# Selection among crystals of four elements of a crystal with a prescribed maximum zone-centre phonon frequency without LO shift

The aim is to identify, among 13 crystals of four elements, one with a maximum zone-centre phonon frequency without LO shift of 178.9 cm⁻¹ within 30.0 cm⁻¹. The candidates are calculated one after the other with LDA in SIESTA. For each candidate, the mean nearest-neighbour distance has already been calculated. The values are given below.

| candidate | structure | mean nearest-neighbour distance (Å) |
|---|---|---|
| NbMnAlCo | F-43m | 2.5273 |
| BaSrNb2O6 | P4/mmm | 2.1662 |
| SbAsTe2S | R3m | 2.8262 |
| Sr2HfSnO6 | C2/m | 2.1296 |
| Mg2ZnAsP | P3m1 | 2.5602 |
| In3CuP2Te2 | P-4m2 | 2.5399 |
| LiCdPtSn | F-43m | 2.7962 |
| Li2TaNbO6 | R-3 | 1.9552 |
| SnPbSbCl | Amm2 | 2.9839 |
| CsZn4Bi2As | P4/mmm | 2.7972 |
| Na2Au2TeSe | P4mm | 2.8912 |
| TiAl5CoW | P4/mmm | 2.6103 |
| PbAs2Te2S2 | R3m | 2.8211 |

Earlier results for crystals of four elements show that those with a larger mean nearest-neighbour distance mostly have a lower maximum zone-centre phonon frequency without LO shift. This is used to guide the choice of candidates.

The calculation is first performed for NbMnAlCo, yielding a maximum zone-centre phonon frequency without LO shift of 344.6 cm⁻¹. Since the value exceeds the target, a candidate with a larger mean nearest-neighbour distance is chosen, namely LiCdPtSn (2.7962 Å). The calculation yields 320.1 cm⁻¹. To lower the result, a crystal with a larger mean nearest-neighbour distance is required, and SnPbSbCl, with 2.9839 Å, is selected. It gives 145.4 cm⁻¹. A straight line through the last two results places the target at a mean nearest-neighbour distance of about 2.9479 Å. Of the candidates left, Na2Au2TeSe comes nearest, with 2.8912 Å, and it gives 191.0 cm⁻¹. This crystal meets the target of 178.9 cm⁻¹ within the tolerance and is thus the one that was sought. The search required four runs.